### Searching crystals of three elements for a given transverse speed of sound

The task is to find, among 12 crystals of three elements, one whose transverse speed of sound is 2.0 km/s within 0.1 km/s. The transverse speed of sound comes from r2SCAN calculations in the unnamed plane-wave code, run for one candidate at a time.

Here is the mean nearest-neighbour distance of each candidate, taken from earlier calculations:

\begin{tabular}{lrr}
\hline
candidate & structure & mean nearest-neighbour distance (Å) \\
\hline
Ca3VSe4 & Pm-3m & 2.899 \\
AlIn3N4 & P-43m & 2.008 \\
VSiC2 & P3m1 & 1.903 \\
Zr2TeSe & Amm2 & 2.790 \\
HfCdO3 & R3c & 2.087 \\
Al2NiRu & P4/mmm & 2.539 \\
TiNbC2 & P4/mmm & 2.198 \\
NbMo3N4 & P-6m2 & 2.169 \\
Cu2SiTe3 & Imm2 & 2.537 \\
AgGaS2 & P3m1 & 2.444 \\
Ta2VB6 & R-3m & 1.957 \\
CrPd3Pt & Cm & 2.734 \\
\hline
\end{tabular}

In earlier results for crystals of three elements, the mean nearest-neighbour distance and the transverse speed of sound mostly move in opposite directions. A larger mean nearest-neighbour distance therefore points to a lower transverse speed of sound, and that guides the choice.

I started with HfCdO3 and got a transverse speed of sound of 3.0 km/s. Too high. The next candidate is AgGaS2, whose mean nearest-neighbour distance is larger at 2.444 Å, and it gives 2.0 km/s. With this result inside the tolerance, the search is complete after two runs.